The minimum direct gap of KMgF3 (cubic perovskite) and the biaxial strain in the (001) plane that delivers it

Our target is a minimum direct gap of 8.595 eV for KMgF3 (cubic perovskite), within 0.010 eV, and the setting to vary is the biaxial strain in the (001) plane. Each run is an r2SCAN+rVV10 calculation in VASP. Only certain settings are open to the calculations here, namely 0, +0.8, +1.6 and +2.4 %.

The opening run is made at 0 % and returns 8.690 eV. The search began at an extreme setting, and the result came out too high. That leaves settings on one side only. Trying +0.8 % next gives 8.595 eV. The result is within the tolerance, so the search finishes after two runs.